# Finding the strain along [100] under uniaxial stress that gives BaSrZr2O6 (P4/mmm) the wanted volume per atom

We want to find the strain along [100] under uniaxial stress at which BaSrZr2O6 (P4/mmm) has a volume per atom of 14.278 Å³, give or take 0.010 Å³. To find it, we run PBEsol in SIESTA. The set of possible runs is limited to -0.75, 0, +0.75 and +1.5 %.

At 0 %, the first calculation comes out at 14.348 Å³.
The value so far is too high. We know that stretching a crystal usually gives it more volume, so the next setting should lie on the side that corrects this. That points to -0.75 %, which gives 14.284 Å³.
That meets the target of 14.278 Å³ within the tolerance. The search took two runs in total.